Screening films with (11-20) faces that contain sulfur by ionisation energy

Which of 12 films with (11-20) faces that contain sulfur has an ionisation energy of 6.18 eV, within 0.07 eV? The ionisation energy is calculated with PBEsol in the unnamed plane-wave code, one candidate at a time.

Known values of the band gap, from earlier calculations:

```
candidate           crystal structure    film  band gap (eV)
In2S3(11-20)                     R-3c  13.1 Å           0.47
AlAgS2(11-20)                    P3m1   8.7 Å           1.42
Zn2Cd2HgS5(11-20)                 R3m   6.0 Å           1.89
CaCu2S2(11-20)                  P-3m1  11.5 Å           1.21
Cd5SeS4(11-20)                    R3m   8.3 Å           1.59
ScTlS2(11-20)                P6_3/mmc   5.6 Å           1.17
In2CS(11-20)                     P3m1   5.7 Å           0.20
Ge3TeSeS(11-20)                  P3m1   4.0 Å           1.03
Zn2Cd3Se2S3(11-20)                R3m   4.0 Å           2.20
ZnS(11-20)                     P6_3mc   3.8 Å           3.03
Be2CdHgS4(11-20)                 P3m1   3.7 Å           2.40
Zn4CdS5(11-20)                    R3m   7.7 Å           2.20
```

Earlier results for films with (11-20) faces that contain sulfur suggest that a larger band gap usually comes with a higher ionisation energy. The search uses this. For Zn4CdS5(11-20), the first candidate, the ionisation energy comes out as 6.05 eV. That is too low, so the next candidate has a larger band gap: Be2CdHgS4(11-20), at 2.40 eV. It gives 6.10 eV. A linear estimate from the last two results gives a band gap of about 2.72 eV. The closest remaining candidate is ZnS(11-20), with 3.03 eV. It gives 6.20 eV. A match. Search finished after three runs.